**Screening sheets that contain gallium by effective electron mass**

The task was to find, among 10 sheets that contain gallium, one whose effective electron mass was 0.321 mₑ within 0.007 mₑ. Candidates were calculated one at a time with PBE+D3(BJ) in the unnamed code.

From earlier calculations, the candidates had the following values of band gap:

```
candidate            form  band gap (eV)
Ga3TlGe4Te4  single layer           0.42
GaS              4 layers           1.73
GaSe         single layer           2.05
Ga2TeSe      single layer           1.25
GaTeCl           3 layers           2.18
Ga2SeS       single layer           2.22
GaInSe3      single layer           0.47
Ga3In3TeSe5      2 layers           1.11
GaInTe2          2 layers           0.81
GaInTeSe         3 layers           0.67
```

Among sheets that contain gallium, earlier results had shown that the effective electron mass was mostly larger where the band gap was larger. We used this to pick candidates.

The first candidate was Ga2TeSe, with an effective electron mass of 0.157 mₑ. To bring the value up, we picked GaTeCl, with a larger band gap of 2.18 eV, and obtained 0.319 mₑ. It met the target of 0.321 mₑ, so no further crystals were examined.